Identifying a crystal with a target density among crystals that contain tin

The task was to identify which of 12 crystals that contain tin has a density of 4.657 g/cm³ within 0.100 g/cm³. The density was computed successively for individual candidates with PBE in VASP 6.6.1.

The known values of the mean atomic mass for the candidates are given in the following table.

| candidate | mean atomic mass (u) |
|---|---|
| Si5Sn2C (R3m) | 48.73 |
| ZrSnO4 (Pc) | 45.66 |
| Si6SnPb9 (P3m1) | 134.50 |
| HgSnAsN (P3m1) | 102.06 |
| SrSnSe2 (R-3m) | 91.07 |
| Si3GeSnC3 (P3m1) | 38.95 |
| SrLi2SnS4 (I-42m) | 43.56 |
| Cd3SnTe4 (P4/mmm) | 120.79 |
| Mg3Sn2PbSe6 (C2/m) | 82.61 |
| NbAlSn2O6 (P4/mmm) | 45.33 |
| Sr4ZrSn3O12 (P4/m) | 49.49 |
| Ge2SnS3 (Immm) | 60.02 |

Earlier results for crystals that contain tin show that those with a higher mean atomic mass mostly have a higher density. This trend was used to guide the choice among the candidates. The first candidate, Si3GeSnC3, gives a density of 4.526 g/cm³. As the result falls short of the target, we turned to a crystal with a higher mean atomic mass, namely SrLi2SnS4 (43.56 u), which yields 3.178 g/cm³. The outcome for SrLi2SnS4 does not follow the rule of thumb, suggesting that the mean atomic mass accounts for only part of the variation. Since the result is too low, Mg3Sn2PbSe6, whose mean atomic mass is higher at 82.61 u, was calculated next, giving 5.511 g/cm³. Linear estimation from the two most recent results points to a mean atomic mass of about 68.32 u. Among the remaining crystals, Ge2SnS3, with 60.02 u, is closest and gave 4.588 g/cm³. This crystal thus satisfies the target of 4.657 g/cm³ within the tolerance and is the one sought.